**Determination of the pressure at which ZrO2 (fluorite) attains a target volume per atom**

The aim was to find the pressure at which the volume per atom of ZrO2 (fluorite) reached 10.72 Å³ within 0.02 Å³. This was determined from rigid-ion Morse calculations in LAMMPS. The grid of settings comprised 0, 3, 6, 9 and 12 GPa only.

Starting at 12 GPa, we obtained 10.62 Å³. The result was too low. It is known that pressure lowers the volume per atom. The search therefore moved to 6 GPa, and this run gave 10.80 Å³. The straight line through the previous two runs crossed the target at about 8.7 GPa. At 9 GPa, the setting nearest to this, the value was 10.71 Å³. With this result inside the tolerance, the search ended.